Which biaxial strain in the (0001) plane brings the minimum direct gap of BaSrTi2O6 (R3m) to its target value

Using TASK in GPAW 26.7.0, we searched for the biaxial strain in the (0001) plane that brings the minimum direct gap of BaSrTi2O6 (R3m) to 2.87 eV, with a tolerance of 0.01 eV. All calculations start from structures that had previously been relaxed with PBEsol. The set of settings we were able to run comprises -2, -1, 0, +1 and +2 % and nothing else.

The first run, at 0 %, gave 2.92 eV.

Since the value was above the target and one run alone gave no indication of direction, we tried +2 % next and obtained 3.07 eV.

A straight line through the last two runs reaches the target at about −0.7 %. The nearest available setting is −1 %, and the run there gave 2.87 eV.

Since this is within the tolerance, the search was complete.